Calculations with AM05 (Quantum ESPRESSO) were run on one candidate after the other to find which of 9 crystals of space group I-4 has a band gap of 2.1 eV, with a tolerance of 0.1 eV. Before these calculations, the structures had been relaxed with PBEsol. Each candidate's mean atomic mass, known before the search, is shown below.

| candidate | mean atomic mass (u) |
|---|---|
| ZrSi2GeO8 | 29.0 |
| ZrHfTiSiSe8 | 81.5 |
| In2CdSe4 | 94.0 |
| Mg2SiSnN4 | 31.4 |
| Ga2CdSe4 | 81.1 |
| GaPO4 | 27.4 |
| ZrHfTiSiO8 | 39.5 |
| AlGaAg2Te4 | 102.9 |
| ZrHfTiSiS8 | 50.2 |

Among crystals of space group I-4, a higher mean atomic mass has mostly gone with a smaller band gap in earlier results, and the choice of candidates follows this trend.

First in line is ZrSi2GeO8, yielding 2.4 eV.

Too high. A crystal with a higher mean atomic mass is chosen, Mg2SiSnN4 (31.4 u), and gives 2.1 eV.

This matches 2.1 eV within the tolerance, and the search ends with this crystal.